Which of the crystals that contain iron has the wanted longitudinal speed of sound

A longitudinal speed of sound of 5.2 km/s, within 0.1 km/s, is wanted from one of 15 crystals that contain iron. Calculations with PET-OMat-S in UPET 0.3.1 test the candidates one after another. We already know the volumes per atom from earlier calculations. They are:

```
candidate               volume per atom (Å³)
MnFeCo2Ni2Pt2 (P4/mmm)                 12.49
FeCo3Si3Ge (R3)                        11.28
Fe3TeO6 (R3)                           11.77
FeRu (R-3m)                            12.88
Fe4W (I4/m)                            11.57
MnFeCoNi (Pmmn)                        11.47
AlFeAsN (P3m1)                         15.79
Fe4CoPd5 (P4/mmm)                      13.69
Ta4FeS8 (F-43m)                        19.38
ZrInFeAu (P4mm)                        18.65
Fe3CoB4 (Pc)                            7.94
La2FeO4 (I4/mmm)                       13.93
MnFe6PdPt2 (P4mm)                      12.95
MnFe6Pt (Cmmm)                         12.07
FeCo3Pt2 (P3m1)                        12.82
```

In crystals that contain iron, a larger volume per atom tends to come with a lower longitudinal speed of sound. Earlier results show this, and it steers the next pick.

First comes Fe4CoPd5, with a result of 4.9 km/s.

This lies below the target. We move to a smaller volume per atom and pick FeCo3Pt2 (12.82 Å³). It gives 4.6 km/s.

With FeCo3Pt2, the value moved away from the target. So the volume per atom does not settle the result by itself. We keep searching. Since the value is too low, the next candidate has a smaller volume per atom. That is FeCo3Si3Ge, with 11.28 Å³. Its result is 6.8 km/s.

The last two results, joined by a straight line, point to a volume per atom of about 12.40 Å³. Nearest among the remaining crystals is MnFeCo2Ni2Pt2, with 12.49 Å³. Its result is 4.9 km/s.

Assuming a straight line through the last two results, the target lies at a volume per atom of about 12.30 Å³. We pick MnFe6Pt, whose volume per atom of 12.07 Å³ is closest, and get 5.0 km/s.

Since the value is too low, the next candidate has a smaller volume per atom. That is MnFeCoNi, with 11.47 Å³. Its result is 5.2 km/s.

The target was 5.2 km/s, and this crystal meets it. We stop after six runs.